Goal: find the pressure at which AlGaSbN (R3m) has a density of 5.89 g/cm³, give or take 0.03 g/cm³. Method: PBE+D4 in CP2K. For this check, the available settings are 0, 2, 4 and 8 GPa, so the answer has to come from one of those.

Starting at 0 GPa gives 5.35 g/cm³. The value so far is too low. Since pressure raises the density, the next run goes to 2 GPa, which gives 5.52 g/cm³. A straight line through the last two runs reaches the target at about 6.4 GPa. The nearest available setting is 8 GPa, which gives 5.90 g/cm³. Close enough to the target of 5.89 g/cm³. Done after three runs.